### InP (zinc blende): finding the right shear strain between [001] and [110] for a target band gap

Task: tune the shear strain between [001] and [110] until InP (zinc blende) has a band gap of 1.39 eV, within 0.02 eV. All runs are GLLB-SC in GPAW. Structures come from an earlier relaxation with HSE06. The available settings are limited to 0, +2.25, +4.5 and +6.75 %, and the answer must be sought among these.

We started at +6.75 % and got 1.02 eV. Since the first run already used an extreme setting and its value was too low, the search can only move one way. +4.5 % is next and gives 1.15 eV.

Drawing a straight line through the last two points puts the target near +0.3 %. So next is 0 %: 1.39 eV. That is within the tolerance, so the search stops here after three runs.

Below is the full list of runs described above, kept in run order.

| strain (%) | band gap (eV) |
|---|---|
| 6.75 | 1.02 |
| 4.5 | 1.15 |
| 0 | 1.39 |